## Screening films that contain tin for a wanted surface energy

We have 11 films that contain tin and want the one whose surface energy is 0.68 J/m², within 0.04 J/m². Each candidate gets its own CHGNet 0.3.0 calculation in the chgnet package, one after another.

Each candidate's mean nearest-neighbour distance is already known from earlier calculations, and the table below lists them:

```
candidate        crystal structure    film  mean nearest-neighbour distance (Å)
La2NiSnO6(010)              P2_1/c  11.6 Å                               2.1239
GeSn3C2(11-20)                P3m1   5.7 Å                               2.0841
SnO2(100)                 P4_2/mnm  11.9 Å                               2.0646
MnNi2Sn(110)               Heusler   8.6 Å                               2.5068
ZrNiSn(110)           half-Heusler   8.6 Å                               2.5873
CaMnSn(100)                 P4/nmm   4.4 Å                               2.8443
SnSiO4(010)                   Cmmm  12.7 Å                               1.8518
MgSnO3(11-20)                  R-3   5.3 Å                               2.0214
SnSe(110)                rock salt   4.2 Å                               2.7926
SnPbTeSe(11-20)                R3m   4.4 Å                               2.8217
Cs2SnCl6(100)                Fm-3m  11.4 Å                               2.7486
```

Earlier results for films that contain tin show that a larger mean nearest-neighbour distance mostly goes with a lower surface energy, and we use that to pick the next candidate. Our first pick is SnO2(100). It comes out at 0.94 J/m². We're above the target, so we pick MnNi2Sn(110), whose mean nearest-neighbour distance of 2.5068 Å is larger. That gives 0.67 J/m². That matches the target of 0.68 J/m², so this is the crystal the search was after.